There are 10 crystals that contain yttrium to choose from, and the target is a band gap of 3.48 eV, within 0.10 eV. Each candidate gets its own r2SCAN calculation in the unnamed code. The table below lists the mean nearest-neighbour distance of each candidate, taken from earlier calculations.

| candidate | structure | mean nearest-neighbour distance (Å) |
|---|---|---|
| YScAl2O6 | I-42m | 1.94 |
| Lu2YAlN4 | R3m | 2.29 |
| Y6ScAlN8 | C2/m | 2.35 |
| YScSi | I4/mmm | 2.93 |
| YScAl2O6 | Imm2 | 1.93 |
| LuYAl4C4 | P4/m | 2.08 |
| ThY | P4/mmm | 3.58 |
| YSc7In4N12 | I4mm | 2.25 |
| Y2GaInO6 | P-6m2 | 2.06 |
| YAlIn2N4 | I4/mmm | 2.15 |

For crystals that contain yttrium, earlier calculations suggest that the band gap is mostly smaller when the mean nearest-neighbour distance is larger. The choice of candidates follows that trend.

Starting with YScAl2O6 (Imm2), the calculation gives 4.36 eV. Since the value is above the target, YSc7In4N12 follows, its mean nearest-neighbour distance of 2.25 Å being larger. It returns 0.77 eV. Joining the last two results with a straight line points to a mean nearest-neighbour distance of roughly 2.01 Å. That makes Y2GaInO6, with 2.06 Å, the next choice. It returns 2.87 eV. A linear estimate aims at a mean nearest-neighbour distance of about 2.00 Å, and YScAl2O6 (I-42m), at 1.94 Å, is the nearest candidate remaining. It gives 3.48 eV. This crystal fits, and the search ends here.